Here the question was which of 14 crystals that contain indium reaches a band gap of 0.374 eV, to within 0.080 eV. The candidates were done one after another with r2SCAN in VASP 6.6.1. The structures were not relaxed with the same method. That step had been done with PBEsol beforehand. The table below gives the mean atomic mass of each candidate, which was known in advance.

```
candidate    structure  mean atomic mass (u)
LiInSe2       I4_1/amd                    70
GaIn3SbP3         Pmm2                    79
ScTaIn2As2        F222                   101
Al2GaInN4         P2/m                    37
Ga3In2P5           R3m                    59
InTlBi2         P4/mmm                   184
In2O             Pn-3m                    82
Sc5In2N7        I4/mmm                    39
Al2GaIn2N5        Imm2                    42
AlGa3In2Sb6       Pmm2                   100
Sc2Ga2InN5        R-3m                    41
MgGaInO4           R3m                    39
InPd2Sb         Pmn2_1                   112
GaIn3As3P           Pm                    84
```

A helpful pattern from earlier work on crystals that contain indium is that those with a higher mean atomic mass mostly have a smaller band gap. We can use that to decide which candidate to try.

The first candidate is Al2GaIn2N5, and its band gap comes out at 1.438 eV. The result is above the target. I therefore moved to a crystal with a higher mean atomic mass, namely AlGa3In2Sb6 (100 u), which gives 0.321 eV. That is close enough to 0.374 eV, so the search stops with this crystal.